The in-plane stress of MoAs (Pnma) was to be brought to 4.342 GPa, within 0.500 GPa, by choosing the biaxial strain in the (001) plane. Each run used r2SCAN in the unnamed plane-wave code. Runs were possible only at -2, -1, +1 and +2 %.

The first run, at −2 %, gave −5.486 GPa. It is known that more stretching needs more tensile stress. Because the current value was too low, −1 % was chosen next. It gave −2.576 GPa. A straight line through the two latest runs gave about +1.4 % for the target, so the next run was at +1 %, the closest available. It gave 2.247 GPa. A linear estimate from the last two runs put the target near +1.9 %. The run at +2 %, the closest setting available, gave 4.263 GPa. As this lay within the tolerance, the search stopped here, having used four runs.